# Volume per atom of CdS (zinc blende) as a function of biaxial strain in the (001) plane

At what biaxial strain in the (001) plane does the volume per atom of CdS (zinc blende) come to 25.95 Å³, within 0.03 Å³? To answer this, we carried out PBE calculations with VASP. The setting can take only the values -3.6, -2.4, -1.2 and 0 %, and no other values were available for the calculations.

We started at -3.6 %, which gives 25.49 Å³. At this point the value is too low. It is known that stretching a crystal usually gives it more volume. Following this, we chose -2.4 %, which gives 25.73 Å³.

The linear estimate based on the last two runs is about -1.3 %. At -1.2 %, the nearest setting available, the result is 25.95 Å³. That result lies within the tolerance, so the search stops after three runs.